Target: a volume per atom of 20.426 Å³ for Mo2TeSe2S (Cm), within 0.020 Å³. Parameter: strain along [001] under uniaxial stress. Method: PBE+D3(BJ) in VASP. Settings other than -1.2, 0, +1.2 and +2.4 % cannot be run.

Run 1 at 0 % gives 20.130 Å³. Stretching a crystal usually gives it more volume, and the value so far is too low. The next run accordingly uses +1.2 % and yields 20.283 Å³. A linear estimate from the last two points puts the target near +2.3 %. The run at +2.4 %, the closest available setting, gives 20.436 Å³. The result is within the tolerance, so no further runs are needed. Total: three runs.